The task is to find, among 11 crystals of space group Pm that contain silicon, one whose density of states near the Fermi level equals 0.577 states/eV per atom within 0.007 states/eV per atom. Each candidate is calculated in turn with FLEUR at the PBEsol level. The calculations were performed on structures previously relaxed at the r2SCAN level. Each candidate is listed with its mean atomic mass, which is known beforehand.

<table>
<tr><th>candidate</th><th>mean atomic mass (u)</th></tr>
<tr><td>Nb3Co3Si2GeSn</td><td>70.3</td></tr>
<tr><td>HfTi2IrSi4</td><td>72.3</td></tr>
<tr><td>Zr2HfWSi4</td><td>82.1</td></tr>
<tr><td>HfTi2NiSi4</td><td>55.7</td></tr>
<tr><td>Co3PtSi2Ge2</td><td>71.7</td></tr>
<tr><td>Nb3Pt3Si2GeSn</td><td>111.1</td></tr>
<tr><td>TaNb3Si3Ge</td><td>77.1</td></tr>
<tr><td>Ti3VSi2Ge2</td><td>49.5</td></tr>
<tr><td>Zr2HfMoSi4</td><td>71.2</td></tr>
<tr><td>Hf2TiIrSi4</td><td>88.7</td></tr>
<tr><td>PdPt2IrSi4</td><td>100.1</td></tr>
</table>

Earlier results for crystals of space group Pm that contain silicon show that a higher mean atomic mass mostly goes with a lower density of states near the Fermi level. This is used to guide the choice of candidates.

1. Starting with Hf2TiIrSi4, the result is 0.449 states/eV per atom.
2. Too low a value calls for a lower mean atomic mass, and Co3PtSi2Ge2, with 71.7 u, is calculated next, yielding 0.408 states/eV per atom.
3. Contrary to the rule of thumb, the result for Co3PtSi2Ge2 moved away from the target. The mean atomic mass is therefore not a sufficient guide, and the search is continued. Since the result is too low, a lower mean atomic mass is required. The candidate HfTi2NiSi4 (55.7 u) gives 0.576 states/eV per atom.

The crystal looked for is thus identified, its result matching the target of 0.577 states/eV per atom.